Finding a crystal with a chosen formation energy among crystals that contain calcium

Here we search among crystals. There are 13 crystals that contain calcium to choose from. We want a formation energy of -2.318 eV/atom (within 0.100 eV/atom). Each calculation uses VASP 6.6.1 with r2SCAN-L and covers one candidate. Before we start, here is the mean nearest-neighbour distance of each candidate, taken from earlier calculations.

| candidate | mean nearest-neighbour distance (Å) |
|---|---|
| CaMnO2 (P4/mmm) | 2.071 |
| CaSnF6 (Fm-3m) | 2.012 |
| CaZrF6 (Fm-3m) | 2.046 |
| CaMg3 (Fm-3m) | 3.194 |
| CaCrO2 (P4/mmm) | 2.090 |
| CaZnO2 (P-4m2) | 2.076 |
| CaNiO2 (P4/mmm) | 2.031 |
| Ca2MgTe3 (Cc) | 2.875 |
| CaTiF6 (Fm-3m) | 1.922 |
| CaCu2Sn2 (Cmcm) | 2.747 |
| CaCu2Sn2 (P4/nmm) | 2.744 |
| CaCu2Sn2 (C2/m) | 2.683 |
| Ca2MgS3 (Cc) | 2.530 |

In earlier results for crystals that contain calcium, mean nearest-neighbour distance and formation energy mostly rise together. So we pick candidates by their mean nearest-neighbour distance.

The first candidate is CaMg3. Its formation energy comes out at -0.052 eV/atom. Too high, so the next pick has a smaller mean nearest-neighbour distance. That is Ca2MgS3, at 2.530 Å, and it comes out at -1.897 eV/atom. Above the target, so the next candidate should have a smaller mean nearest-neighbour distance. CaZnO2, at 2.076 Å, gives -2.219 eV/atom. So this is the crystal that matches the target of -2.318 eV/atom. The search ends.